Aim of this series: the biaxial strain in the (001) plane giving Hf2TiNbN4 (Pmn2_1) a strain normal to the plane of −0.46 % within 0.10 %, found from runs with rSCAN in VASP 6.6.1. Settings available for the runs: -2, -1, +1 and +2 %. Nothing in between could be run.

A first calculation at −2 % gave 1.16 %. The value so far was too high. Since a crystal that is stretched in a plane usually gets thinner across it, the next run used +1 %, on the side this pointed to, and gave −0.52 %. That met the target within the tolerance. The search was closed after two runs. By interpolation between the runs, the setting for exactly −0.46 % was about +0.89 %.